At which biaxial strain in the (0001) plane does the band gap of Ga4Se3S (P3m1) reach 1.1 eV, within 0.1 eV? This section answers the question with LDA calculations in GPAW. The geometries had been optimized with r2SCAN+D3(BJ) prior to the calculations reported here. Calculations are available only at -4.5, -3, -1.5 and 0 %.

The search starts at -4.5 %, where the result is 1.5 eV. A value that is too high at the extreme setting of the range leaves only one direction open. The search continued with -3 % and obtained 1.4 eV. This moved toward the target without reaching it. Continuing in the same direction to 0 % gives 0.7 eV. From a linear estimate through the last two points, the target lies at about -1.7 %. The next run therefore uses -1.5 % and gives 1.1 eV. The value falls within the tolerance, which ends the search after four runs.